Screening of films with (100) faces that contain phosphorus by ionisation energy

Among 10 films with (100) faces that contain phosphorus, the one with an ionisation energy of 5.647 eV, within 0.040 eV, was sought. The ionisation energy was calculated for one candidate at a time with r2SCAN in GPAW 26.7.0.

The band gap of each candidate, as known from earlier calculations, is listed in the following table.

```
candidate      crystal structure    film  band gap (eV)
Al3As2P(100)               I-4m2   4.0 Å          2.447
PdP2(100)                   C2/c   5.9 Å          0.201
In3As2P(100)                Imm2   6.4 Å          0.786
In5Sb3P2(100)               Imm2   6.6 Å          0.614
Al5AsP4(100)                Imm2   7.8 Å          1.753
In3SbAsP(100)               Imm2   8.9 Å          0.938
AlInAsP(100)              Pmn2_1   6.1 Å          0.970
BPS4(100)                    I-4   7.9 Å          2.250
BiPO4(100)                  Cmcm  10.5 Å          3.674
Ag3PSe4(100)              Pmn2_1   7.8 Å          1.748
```

Earlier results for films with (100) faces that contain phosphorus show that those with a larger band gap mostly have a higher ionisation energy. This relation was used to guide the choice of candidates. A value of 4.913 eV was obtained for the first candidate, In3SbAsP(100). This result is too low, so a candidate with a larger band gap was taken next: Al5AsP4(100), with a band gap of 1.753 eV. It gave 5.950 eV. A straight line through the last two results places the target at a band gap of about 1.515 eV. Of the remaining candidates, Ag3PSe4(100) comes nearest (1.748 eV), and it gave 5.649 eV. The result matches the target of 5.647 eV, and the search among the crystals was ended.